## Searching crystals that contain oxygen for a wanted Debye temperature

Which crystal should we pick? The candidates are 13 crystals that contain oxygen. The goal is a Debye temperature of 377.16 K, within 9.00 K. We compute the Debye temperature of each candidate separately, with PBEsol in Quantum ESPRESSO.

To guide the choice, we use the mean atomic mass. It is known for all candidates, as listed below.

```
candidate  structure  mean atomic mass (u)
WMoPb2O8         I-4                    69
BaCaNb2O6      Fm-3m                    46
BaSrZr2O6      Fm-3m                    50
MgHfB2O6         R-3                    32
VInO4           Cmcm                    38
YScO3            R-3                    36
BPO4             I-4                    18
SrCd3O4        Pm-3m                    61
LaScO3         P-6m2                    46
WO3           P4/nmm                    58
SrFeO2        P4/mmm                    44
MgCuO2         P-4m2                    30
Li3VO4         I-42m                    17
```

Here a rule from crystals that contain oxygen helps. As the mean atomic mass goes up, the Debye temperature mostly goes down in these crystals. We choose accordingly.

We begin with BPO4. Its calculated Debye temperature is 689.83 K.

Too high, so the next pick has a higher mean atomic mass. That is SrCd3O4, at 61 u, and it comes out at 382.67 K.

We have found the crystal we were looking for. The search is over.